Question: what biaxial strain in the (110) plane gives Fe6CoPt (P4/mmm) a strain normal to the plane of -3.7 %, within 0.4 %? The runs below use MACE-MPA-0 as implemented in MACE. I can run calculations only at the following settings: -3, -1.5, +1.5 and +3 %.

The first run, at -1.5 %, gives 2.2 %. My current result is too high, and a crystal that is stretched in a plane usually gets thinner across it. I therefore chose +1.5 % and obtained -1.9 %. Fitting a straight line to the last two runs, I expect the target near +2.8 %. The run at +3 %, the nearest option, gives -3.5 %. This result lies within the tolerance of the target, and I stop after three runs.